Among 14 crystals that contain molybdenum, one with a maximum zone-centre phonon frequency without LO shift of 588.38 cm⁻¹ is sought. The tolerance is 10.00 cm⁻¹. Candidates are calculated one after the other with r2SCAN in VASP 6.6.1.

For all candidates, the mean atomic mass is known in advance. The values follow.

```
candidate           mean atomic mass (u)
TaMo3 (Cu3Au type)                117.20
V2RuMo (Heusler)                   74.73
Nb3Mo (Fm-3m)                      93.67
MoP2 (Cmc2_1)                      52.63
MoN (WC type)                      54.98
W2Mo (Fmmm)                       154.54
W2Mo3 (Fmmm)                      131.11
Mo3Si (Fm-3m)                      78.98
WMoN2 (Pmm2)                       76.95
TiMoN2 (P-3m1)                     42.96
ZrMoSi (Pnma)                      71.75
NbMo2 (CdI2 type)                  94.94
IrMo (Pmma)                       144.09
VMoN2 (P-3m1)                      43.73
```

Earlier results cover crystals that contain molybdenum. In them, a lower maximum zone-centre phonon frequency without LO shift usually accompanies a higher mean atomic mass. That trend guides which candidate comes next.

The opening candidate is MoP2, with a result of 535.52 cm⁻¹. That is too low. The next candidate has a lower mean atomic mass. It is TiMoN2, with a mean atomic mass of 42.96 u. It gives 592.54 cm⁻¹. It matches the target of 588.38 cm⁻¹. The search stops after two runs.